### Finding a crystal with a chosen volume per atom among crystals that contain rubidium

A volume per atom of 15.8 Å³, to within 1.0 Å³, is sought among 12 crystals that contain rubidium. Each candidate in turn is calculated with PBEsol in GPAW.

The search is guided by the mean atomic mass, known for all candidates and given below.

| candidate | structure | mean atomic mass (u) |
|---|---|---|
| RbFe2As2 | I4/mmm | 69.4 |
| RbBiSe2 | R-3m | 113.1 |
| Rb2InAgCl6 | Fm-3m | 60.6 |
| RbBiF4 | R-3m | 61.7 |
| CsRbPdBr5Cl | Imm2 | 84.4 |
| CsRbCa2Cl6 | P4/mmm | 51.1 |
| Rb2PtF6 | Fm-3m | 53.3 |
| RbW2O6 | Fm-3m | 61.0 |
| RbBa3 | P6_3/mmc | 124.4 |
| Cs3RbO2 | R-3m | 86.0 |
| Rb4TiPtH12 | P-3m1 | 33.2 |
| RbK3Se2 | P6/mmm | 60.1 |

Earlier results for crystals that contain rubidium show that those with a higher mean atomic mass mostly have a larger volume per atom. This trend, which holds for crystals that contain rubidium, guides the choice of candidates.

The first candidate is CsRbPdBr5Cl, with a volume per atom of 31.1 Å³. This is too high, so the next candidate has a lower mean atomic mass: Rb2PtF6, with 53.3 u. It gives 17.5 Å³. A linear estimate from the last two results places the target at a mean atomic mass of about 49.4 u. The nearest remaining candidate is CsRbCa2Cl6, at 51.1 u, which yields 30.4 Å³. The value for CsRbCa2Cl6 departs from the target, contrary to expectation from its mean atomic mass. Other factors play a part, and the search proceeds. Since the result exceeds the target, Rb4TiPtH12 is chosen next for its lower mean atomic mass of 33.2 u. Its value is 15.4 Å³. This crystal matches the target within the tolerance and is the one sought.